The question is which of 9 crystals that contain rubidium has a Young's modulus of 93.7 GPa, within 4.0 GPa. I calculated candidates one at a time using SevenNet-l3i5 in SevenNet. The volume per atom of each candidate is already known from earlier calculations, and I list it in the table below.

| candidate | structure | volume per atom (Å³) |
|---|---|---|
| Rb8NbGaO8 | C2/m | 23.32 |
| RbNiF3 | cubic perovskite | 14.14 |
| Rb3KTa4O12 | Cm | 17.05 |
| Rb2Sn2O5 | P4/mmm | 16.91 |
| RbO3 | I4/mcm | 19.99 |
| RbLaZr2O6 | P4/mmm | 14.73 |
| RbBiF4 | R-3m | 18.89 |
| Rb3NaO12 | I-42m | 18.58 |
| CsRbLu2Se4 | P-1 | 31.00 |

Among crystals that contain rubidium, a larger volume per atom has mostly gone with a lower Young's modulus in earlier results, so I let that guide which candidate to try.

The search starts at Rb8NbGaO8, whose Young's modulus is 17.7 GPa. Too low. I moved to Rb2Sn2O5, whose volume per atom is smaller at 16.91 Å³, and got 94.8 GPa. That is close enough to 93.7 GPa, so the search ends with this crystal.